The question considered here is which of 11 crystals of space group C2/m has an electronic permittivity of 3.279, within 0.100. The electronic permittivity is calculated for one candidate at a time with PBEsol in the unnamed code. Previous calculations have established the minimum direct gap of all candidates. The values are collected in the table that follows.

| candidate | minimum direct gap (eV) |
|---|---|
| Na3Y2ScO6 | 4.5 |
| Y2Si2O7 | 4.8 |
| InAlN2 | 1.7 |
| CdSbS2Br | 1.6 |
| MgC2 | 3.5 |
| Ba5SeS4 | 2.1 |
| CaC2 | 2.6 |
| SrC2 | 2.5 |
| Y2ScAg3O6 | 2.5 |
| BaC2 | 2.1 |
| MgNb2O6 | 3.9 |

Among crystals of space group C2/m, a larger minimum direct gap has generally gone together with a lower electronic permittivity in earlier results, and the search makes use of this.

The first calculation concerns CdSbS2Br, and the result is 9.132. As the result exceeds the target, the next candidate should have a larger minimum direct gap. Y2Si2O7, with 4.8 eV, gives 3.284. This value agrees with the target of 3.279 within the tolerance, so this crystal is the one sought.